The electron–phonon coupling constant of crystals that contain nickel and the search for a target value

Among 9 crystals that contain nickel, we looked for an electron–phonon coupling constant of 0.29, within 0.01. The electron–phonon coupling constant was computed with PBEsol in ABINIT 10.8.3 for one candidate at a time. Earlier calculations provide the Fermi velocity for all candidates. The table lists them.

```
candidate     structure  mean Fermi velocity (×10⁵ m/s)
Al2NiRu         Heusler                            4.48
InNiSb     half-Heusler                            7.50
NiSi2          fluorite                            6.63
TiNi3        Cu3Au type                            1.98
Al2NiPt         Heusler                            7.99
InNiSn     half-Heusler                            9.18
NiH           rock salt                            4.30
Al2NiCu         Heusler                           10.22
MgNiSb     half-Heusler                            6.81
```

The choice of candidates followed a trend from earlier results for crystals that contain nickel. In these, the Fermi velocity and the electron–phonon coupling constant mostly rise together.

1. Al2NiPt was calculated first. It gives 0.53.
2. To lower the result, we chose TiNi3, whose Fermi velocity is lower (1.98 ×10⁵ m/s). This gives 0.09.
3. The linear estimate for the Fermi velocity is 4.71 ×10⁵ m/s. Among those left, Al2NiRu is closest, at 4.48 ×10⁵ m/s. Its value is 0.16.
4. The value is too low. The next candidate, InNiSb, has a higher Fermi velocity of 7.50 ×10⁵ m/s and gives 0.25.

The search ended without a match. From the results so far and the search rule, the wanted crystal should have a Fermi velocity between 7.50 ×10⁵ m/s and 7.99 ×10⁵ m/s. None of the untried candidates lies in this range. The closest result was that of InNiSb, with 0.25.